For Al2AsP (P3m1), the density depends on the share of P replaced by N. The aim is a density of 3.23 g/cm³, within 0.03 g/cm³. We calculate it with PBE in VASP 6.6.1. Runs are possible at 0, 33.3, 66.7 and 100 %, and at no other setting.

The first run, at 0 %, gives 3.00 g/cm³.

The value from the first run is too low. That run used the outermost setting, so nothing lies further in that direction. We therefore turn to 33.3 %, and obtain 3.22 g/cm³. That value falls within the tolerance, and the search stops here.